The volume per atom of Zr3Ag (Cu3Au type) depends on the biaxial strain in the (001) plane. Target: 21.334 Å³, tolerance 0.005 Å³. Each run is a MACE-MPA-0 calculation in MACE. We can run at -1.5, -1, -0.5 and 0 % and at no other setting.

We begin at −0.5 % and get 21.297 Å³. It is known that stretching a crystal usually gives it more volume. The value is too low, so 0 % is the next setting. It gives 21.332 Å³. The target was 21.334 Å³. This result is within the tolerance, so the search stops.